**Candidates for a target electron affinity among films that contain germanium**

Among 9 films that contain germanium, one with an electron affinity of 4.45 eV, within 0.09 eV, is sought. Calculations use r2SCAN in the unnamed plane-wave code, one candidate per run.

For each candidate, band gap is already available from earlier calculations:

```
candidate        crystal structure              film  band gap (eV)
CaMgGe(110)           half-Heusler             9.6 Å          0.987
MgAg2GeTe4(100)              I-42m             9.5 Å          0.519
GeC(10-10)                wurtzite  14.1 Å, H-capped          2.875
Si4GeC(110)                    P-1            13.8 Å          0.245
ZnGeO3(001)                   Pnma             7.5 Å          2.012
Cu2GeTeS2(100)                Imm2             7.8 Å          0.533
Si2Ge3Sn(11-20)               P3m1   4.0 Å, H-capped          2.300
Ga2GeTe(110)                 I-42d            12.6 Å          0.817
MgSc2GeO6(010)              P2_1/c            10.6 Å          3.617
```

Earlier results for films that contain germanium show that a larger band gap mostly goes with a smaller electron affinity. This guides the choice among films that contain germanium.

1. The search starts with Si4GeC(110), which gives 4.77 eV.
2. To bring the value down, a crystal with a larger band gap is taken: Cu2GeTeS2(100), at 0.533 eV. Its result is 4.58 eV.
3. From a straight line through the two latest results, the target corresponds to a band gap of about 0.730 eV. The next candidate is Ga2GeTe(110), at 0.817 eV, with a result of 3.99 eV.

After three runs, the search ends with no crystal found. On the evidence and the guiding rule, the required band gap lies between 0.533 eV and 0.817 eV, and no remaining candidate has a band gap in that range. The nearest value obtained was that of Cu2GeTeS2(100), 4.58 eV.